In this exercise we ask at which pressure the lattice parameter b of SiGe (Pmma) reaches 3.8535 Å, within 0.0040 Å. We answer it with SCAN calculations in GPAW 26.7.0. Only the settings 0, 1.5, 3 and 6 GPa are open to us, so we work with these.

We start at 0 GPa. The result is 3.9274 Å.

The value so far is too high. Since pressure usually shortens the lattice parameters, the next setting should be 3 GPa. It gives 3.8863 Å.

Drawing a straight line through the last two points, we expect the target near 5.4 GPa. We run the closest setting, 6 GPa, and get 3.8509 Å.

We are within the tolerance now, and the search stops.

The runs described above are summarised below, from first to last.

| pressure (GPa) | b (Å) |
|---|---|
| 0 | 3.9274 |
| 3 | 3.8863 |
| 6 | 3.8509 |